A screen of crystals that contain cobalt by density

The target is a density of 6.77 g/cm³, within 0.20 g/cm³. There are 12 crystals that contain cobalt to choose from. Candidates are calculated one by one, using PET-OMat-S in UPET.

The table lists the mean atomic mass of each candidate. These values are already known.

| candidate | structure | mean atomic mass (u) |
|---|---|---|
| Co3Cu2AgSn2 | Pmm2 | 81.1 |
| Fe2Co4GePb | P4/mmm | 78.4 |
| Co3Pd | Cu3Au type | 70.8 |
| Al2CoCu | P2_1 | 44.1 |
| LaCoPtSi2 | I-4m2 | 89.8 |
| La2FeCoO6 | P-1 | 48.9 |
| YCo2Ge2 | I4/mmm | 70.4 |
| AlFeCo2 | P4/mmm | 50.2 |
| Fe2CoNi8Pt | Amm2 | 69.6 |
| Co2NiRuSi8 | Pmmm | 41.9 |
| CoCu | Amm2 | 61.2 |
| CoAuSn2 | Pmma | 123.3 |

Earlier results for crystals that contain cobalt show a trend. Those with a higher mean atomic mass mostly have a higher density. This guides the choice.

Start with CoCu. The calculation gives 8.96 g/cm³. This lies above the target. A lower mean atomic mass should help. Co2NiRuSi8 is taken next, with a mean atomic mass of 41.9 u. The result is 5.12 g/cm³. The last two results define a straight line. That line meets the target at a mean atomic mass near 50.2 u. So AlFeCo2 is next, at 50.2 u. It yields 7.21 g/cm³. A linear estimate from the last two results gives a mean atomic mass of about 48.5 u. La2FeCoO6 is nearest among those left. Its mean atomic mass is 48.9 u, and it gives 6.88 g/cm³. This is the crystal we were looking for.